## Crystals that contain antimony: screening for a target minimum direct gap

Target for this search: a minimum direct gap of 3.199 eV, within 0.080 eV, among 9 crystals that contain antimony. The candidates are calculated one by one with PBE in Quantum ESPRESSO. The candidates and their volume per atom, as obtained in earlier calculations, are as follows.

| candidate | structure | volume per atom (Å³) |
|---|---|---|
| LiAg2SbI6 | P4/m | 38.443 |
| Cs3SbAsBr9 | P3m1 | 39.109 |
| Li2TaSbO6 | R-3 | 10.815 |
| Ba2SbPO6 | Fm-3m | 13.552 |
| AlSbO4 | P6_3mc | 24.120 |
| ScPb2SbO6 | Fm-3m | 13.740 |
| Zr2AgSbO6 | P4/mmm | 13.964 |
| Ca2SbPO6 | Fm-3m | 12.175 |
| Li2TaSbO6 | P4/m | 11.559 |

The choice is guided by a trend seen in earlier results for crystals that contain antimony: where the volume per atom is larger, the minimum direct gap is mostly smaller.

Starting with LiAg2SbI6, the result was 0.240 eV.

Too low. Following the rule of thumb, Li2TaSbO6 (R-3) was chosen next for its smaller volume per atom of 10.815 Å³, and it gave 3.318 eV.

The straight line through the two latest results met the target at a volume per atom of about 11.883 Å³, and Ca2SbPO6, at 12.175 Å³, was the nearest candidate left. It gave 3.162 eV.

This identifies the crystal in question, and no further candidates were examined.